I looked for the biaxial strain in the (10-10) plane at which Ga5Sb4As (R3m) has a volume per atom of 27.309 Å³, allowing 0.060 Å³ either way, and used PET-MAD-S 1.6 in UPET for every run. The settings are limited to -1, 0, +1 and +2 %, so any run has to use one of them.

At 0 %, the first run gave 27.691 Å³. The value so far is too high. Since stretching a crystal usually gives it more volume, I moved to −1 %, which gave 27.316 Å³. The value of 27.316 Å³ at −1 % is close enough to 27.309 Å³. In total I needed two runs.